At which biaxial strain in the (0001) plane does the maximum zone-centre phonon frequency without LO shift of HfTiSi (P6_3/mmc) come to 348.9 cm⁻¹, within 2.0 cm⁻¹? Calculations with PBEsol, carried out in the unnamed plane-wave code, are used to answer this. The settings for which runs can be made are limited to -1.2, 0, +1.2 and +2.4 %. Values between or beyond these cannot be calculated.

Starting at +1.2 %, the calculation gives 329.8 cm⁻¹.

As the value falls short of the target and one point gives no direction, a second calculation is carried out at 0 %. It yields 348.8 cm⁻¹.

The result agrees with the target of 348.9 cm⁻¹ within the tolerance, so the search is complete after two runs.